Target: density of ZrHfSe4 (I-4m2) equal to 6.32 g/cm³ ± 0.01 g/cm³, varying the biaxial strain in the (001) plane. Method: PBEsol, run in GPAW 26.7.0. The set of permitted settings is restricted to 0, +0.75, +1.5 and +2.25 %.

Run 1: at 0 %, result 6.42 g/cm³.
The current result is too high, and stretching a crystal usually lowers its density. The search therefore moves to +1.5 %. Result: 6.28 g/cm³.
The linear estimate based on the last two runs is +1.07 %. At +0.75 %, the nearest setting available, the result is 6.35 g/cm³.
None of the available settings gives a result within the tolerance of the target value. The results for +0.75 % and +1.5 %, which are neighbours, enclose 6.32 g/cm³. The closer one belongs to +0.75 % and amounts to 6.35 g/cm³. Linear interpolation places the target at about +1.07 %.